## Finding the biaxial strain in the (0001) plane at which Mo2Se3S (P-6m2) reaches a target density

The task is to find the biaxial strain in the (0001) plane at which Mo2Se3S (P-6m2) has a density of 6.685 g/cm³, to within 0.020 g/cm³. Calculations with PBE+D3(BJ), performed in VASP, provide the answer. Only the settings -1.5, -0.75, 0, +0.75 and +1.5 % can be used in the calculations.

A first calculation is made at +1.5 %. The result is 6.521 g/cm³. It is known that stretching a crystal usually lowers its density. With the present value too low, the search therefore continues with +0.75 %, and the result is 6.599 g/cm³.

A linear estimate from the last two runs places the target near -0.08 %. We therefore run at 0 %, the closest setting available, and obtain 6.682 g/cm³. The result falls within the tolerance, and the search stops after three runs.

The following table records each of the preceding runs, arranged in the order in which they were made.

```
strain (%)  density (g/cm³)
1.5                   6.521
0.75                  6.599
0                     6.682
```